We search 13 films with (11-20) faces for one with a surface energy of 3.67 J/m², within 0.10 J/m², and calculate each candidate in turn with PBEsol in the unnamed code. Earlier calculations give the mean nearest-neighbour distance for every candidate, as the following table shows.

```
candidate         crystal structure    film  mean nearest-neighbour distance (Å)
BeCdHgSe3(11-20)               P3m1   4.1 Å                               2.3615
HfTiCN(11-20)                   R3m   6.3 Å                               2.0275
ZnS(11-20)                   P6_3mc   9.5 Å                               2.2736
NaBiS2(11-20)                  R-3m   6.1 Å                               2.7572
Ge3Pb(11-20)                   P3m1   4.2 Å                               2.5363
BiFeO3(11-20)                   R3c   5.5 Å                               1.9266
CaCu2S2(11-20)                P-3m1  15.4 Å                               2.3824
Nb2SbC(11-20)              P6_3/mmc   6.6 Å                               2.2996
ZnCdO2(11-20)                  P3m1   6.7 Å                               1.9601
Hg2SeS(11-20)                  P3m1   6.4 Å                               2.5243
WN2(11-20)                    P-6m2   5.8 Å                               1.5784
CoSe(11-20)               NiAs type   7.1 Å                               2.3025
Ag6TeO6(11-20)                  R-3  10.3 Å                               2.0377
```

Earlier results for films with (11-20) faces show that those with a larger mean nearest-neighbour distance mostly have a lower surface energy. We use this to guide the choice.

We begin with NaBiS2(11-20) and obtain a surface energy of 0.70 J/m². This is too low, so we move to a crystal with a smaller mean nearest-neighbour distance: ZnCdO2(11-20), with 1.9601 Å. It gives 0.76 J/m². The result is too low. Next comes WN2(11-20), whose mean nearest-neighbour distance is smaller at 1.5784 Å, and it yields 3.70 J/m². This crystal meets the target of 3.67 J/m², so the search ends after three runs.